Calculations with rSCAN in VASP 6.6.1 were made one candidate at a time to find which of 8 crystals of three elements had a minimum direct gap of 0.33 eV, with a tolerance of 0.06 eV. Earlier calculations had already given the formation energy for every candidate. These values are collected below.

| candidate | structure | formation energy (eV/atom) |
|---|---|---|
| Ru4Si3Ge | R3 | -0.536 |
| Ge3Sn3N8 | R-3m | 0.037 |
| Si3Ge5Sn2 | I-4m2 | 0.078 |
| GaInAs2 | P-4m2 | -0.399 |
| Zr3Si5C8 | P-4 | -0.138 |
| Tl2CO3 | P6_3/mcm | -1.186 |
| CdPbSe2 | P3m1 | -0.570 |
| BAsO4 | I-4 | -1.864 |

In choosing among the candidates, use was made of earlier results for crystals of three elements: those with a higher formation energy had mostly shown a smaller minimum direct gap. The first crystal calculated was CdPbSe2. Its minimum direct gap came out at 1.87 eV. As the value was above the target, Ge3Sn3N8 was calculated next, having a higher formation energy, 0.037 eV/atom. It gave 0.93 eV. Too high a value led to Si3Ge5Sn2, whose formation energy of 0.078 eV/atom was higher. The calculation gave 0.32 eV. This crystal was therefore the one sought, and the search ended after three runs.